### The biaxial strain in the (001) plane at which MgAlGaO4 (Imma) reaches a chosen minimum direct gap

We look for the biaxial strain in the (001) plane that brings the minimum direct gap of MgAlGaO4 (Imma) to 3.53 eV, allowing a deviation of 0.02 eV. The runs are PBE calculations carried out in ABINIT 10.8.3. Here the available settings are -2, -1, 0, +1 and +2 %, and results exist for no others.

The first run, at 0 %, gives 3.75 eV. This is too high, and with a single run it is not clear which way to go, so a second run is made at -1 %. It gives 3.86 eV. The linear estimate from the last two runs is about +2.0 %, so the next run is at the nearest available setting, +2 %. It gives 3.54 eV. This meets the target of 3.53 eV within the tolerance, which ends the search.